Which biaxial strain in the (0001) plane gives LiTaO3 (R3c) a mean nearest-neighbour distance of 1.978 Å, within 0.002 Å? This is found by calculation, with PET-OMat-S in UPET 0.3.1. Runs are possible only at -2.4, -1.2, 0, +1.2 and +2.4 %.

Starting at 0 %, the value comes out at 1.956 Å. The value so far is too low. Since stretching a crystal usually moves its atoms apart, the next setting is +2.4 %, on the side this points to. It gives 1.978 Å. +2.4 % is the answer, with 1.978 Å. In total the search used two runs.